**A search among crystals that contain oxygen for a target density**

Which of 10 crystals that contain oxygen has a density of 7.9 g/cm³, within a tolerance of 0.2 g/cm³? To answer this, the density of individual candidates is calculated in turn with r2SCAN in the unnamed plane-wave code. The mean atomic mass of each candidate is already known and is listed in the following table.

| candidate | mean atomic mass (u) |
|---|---|
| BaLaNi2O6 (P4/mmm) | 48.96 |
| NaLi3H8Cl4O4 (C2/m) | 12.88 |
| SrCaHf2O6 (Cmmm) | 58.07 |
| CsBe2BO3F2 (R32) | 27.53 |
| Sc2P3H3O9 (P6_3/m) | 19.40 |
| BaSrTiSnO6 (F-43m) | 48.75 |
| MgZnHgO3 (P3m1) | 56.38 |
| SrCaTa2O6 (P4/mmm) | 58.56 |
| ZnCdPbO4 (Pmma) | 64.14 |
| TiW2MoO8 (Cm) | 53.29 |

For crystals that contain oxygen, previous results suggest that the mean atomic mass and the density tend to rise together: those with a higher mean atomic mass mostly have a higher density. This serves as a guide in the present search. The calculation for BaSrTiSnO6, taken first, gives 6.2 g/cm³. Since the result falls short of the target, the next candidate is chosen with a higher mean atomic mass. This is ZnCdPbO4, with a mean atomic mass of 64.14 u, and its calculation yields 7.9 g/cm³. The deviation from the target lies within the tolerance. This crystal is accordingly the one sought, found after two runs.